The question is which of 11 crystals of three elements has a mean nearest-neighbour distance of 2.054 Å, within 0.020 Å. I calculated the mean nearest-neighbour distance with PBEsol in VASP 6.6.1, one candidate at a time.

These are the candidates, along with their mean atomic mass, which is already known:

| candidate | mean atomic mass (u) |
|---|---|
| AlGa2N3 (C2/c) | 34.74 |
| ZrSn3O6 (P4/mmm) | 54.33 |
| FeNiRu2 (C2/m) | 79.17 |
| MoSiGe (I4mm) | 65.55 |
| LuRu3C (Pm-3m) | 98.04 |
| Ni3Sn2Bi2 (Cm) | 118.78 |
| TaAsP (C2/m) | 95.62 |
| Zr3Hf3O2 (P321) | 105.14 |
| Nb6InSn (Pm-3) | 98.87 |
| YScPb (I4/mmm) | 113.69 |
| CoNiRu2 (Cm) | 79.94 |

Earlier results for crystals of three elements show that a higher mean atomic mass mostly goes with a larger mean nearest-neighbour distance, so that's a useful guide for picking the next candidate. I started with YScPb, which gives 3.105 Å. That's too high, so next is a crystal with a lower mean atomic mass: AlGa2N3, at 34.74 u. It gives 2.060 Å. This one meets the target of 2.054 Å, so the search ends here after two runs.